This search looks for the biaxial strain in the (001) plane at which the density of Ni3RuSi2Ge2 (Pm) equals 7.45 g/cm³, with a tolerance of 0.01 g/cm³. The calculations are done with PBE in CP2K. Results can be obtained at -3, -2, -1 and 0 %, but not at intermediate settings.

A first calculation at 0 % yields 7.38 g/cm³. So far the result is too low. It is known that stretching a crystal usually lowers its density. The search therefore moves to −2 %, which gives 7.53 g/cm³.

The last two runs, joined by a straight line, meet the target near −0.9 %. Of the available settings, −1 % is closest. It gives 7.46 g/cm³. The target was 7.45 g/cm³. This result is within the tolerance, so no further run is needed.